I looked for a crystal among 10 crystals that contain lead with a volume per atom of 10.942 Å³, within 0.600 Å³, calculating the volume per atom for one candidate at a time with PBEsol in GPAW 26.7.0. I used the already known mean atomic masses of the candidates, collected in the following table.

```
candidate     structure  mean atomic mass (u)
ScPb2SbS6         Fm-3m                 77.35
Nb6AlPb            Pm-3                 98.95
Si5Ge2PbC4           R3                 45.08
Ge2Pb2TeSe2S     P4/mmm                109.66
Ge3PbO8            Immm                 46.09
Si2Ge3Pb2C           Pm                 87.56
GaPb               C2/m                138.46
Pb6TeSe2S3       P4/mmm                135.41
BaMg2Pb2         P4/nmm                120.07
PbO2               Pa-3                 79.73
```

Earlier results for crystals that contain lead show that those with a higher mean atomic mass mostly have a larger volume per atom. I used this to guide the choice of the next candidate. The first candidate is Pb6TeSe2S3, whose volume per atom comes out as 27.915 Å³. Since the result exceeds the target, the next candidate has a lower mean atomic mass. I took Ge3PbO8 (46.09 u) and obtained 10.586 Å³. With this result, the crystal meets the target value 10.942 Å³, and no further candidates were needed.